The task is to find, among 11 crystals that contain caesium, one whose effective hole mass is 0.8 mₑ to within 0.1 mₑ. Each candidate is calculated separately with r2SCAN in VASP.

The table below lists the minimum direct gap of every candidate, taken from earlier calculations.

| candidate | structure | minimum direct gap (eV) |
|---|---|---|
| CsBaH3 | cubic perovskite | 2.550 |
| CsLi3S2 | P-3m1 | 3.308 |
| CsBiF4 | R-3m | 5.184 |
| Cs2SnPbF6 | P4/mmm | 2.232 |
| Cs4SnPb3Br12 | Im-3m | 1.615 |
| CsLiSn4Cl10 | I422 | 3.325 |
| CsBaBr3 | Pnma | 5.017 |
| CsTlBr3 | Fm-3m | 1.205 |
| CsTlF3 | Fm-3m | 2.987 |
| Cs2Tl2Br3Cl3 | Fmm2 | 1.513 |
| CsPt2Se3 | R-3m | 1.238 |

For crystals that contain caesium, earlier results show that minimum direct gap and effective hole mass mostly rise together: a larger minimum direct gap usually means a larger effective hole mass. The choice follows from this. We begin with CsTlBr3. Its effective hole mass comes out as 0.5 mₑ. This is too low, so the next candidate should have a larger minimum direct gap: Cs4SnPb3Br12, with 1.615 eV. It gives 0.1 mₑ. For Cs4SnPb3Br12, the value went the wrong way, contrary to the rule of thumb. The minimum direct gap clearly does not decide everything, and we go on. To bring the value up, we pick a crystal whose minimum direct gap is larger: CsTlF3, at 2.987 eV. The result is 1.0 mₑ. The linear estimate from the last two results is a minimum direct gap of about 2.682 eV. Of the crystals left, CsBaH3, at 2.550 eV, is nearest, and it gives 0.8 mₑ. This is the crystal we were looking for, so the search ends here.